TiWCN (P3): determination of the pressure that yields a specified lattice parameter a

The target is a lattice parameter a of 5.088 Å ± 0.003 Å for TiWCN (P3). The pressure is varied, and each setting is evaluated with PBE in VASP 6.6.1. Runs can be carried out at 0, 2.5, 5 and 10 GPa and at no other settings.

Starting at 0 GPa gave 5.153 Å. It is known that pressure usually shortens the lattice parameters. Because the current value is too high, 5 GPa was chosen next, and it yielded 5.118 Å. A straight line through the last two runs reaches the target at about 9.3 GPa. The nearest available setting, 10 GPa, gave 5.086 Å. This lies within the tolerance, and the search was completed.

The following table collects every run described in this section, ordered as they were made.

| pressure (GPa) | a (Å) |
|---|---|
| 0 | 5.153 |
| 5 | 5.118 |
| 10 | 5.086 |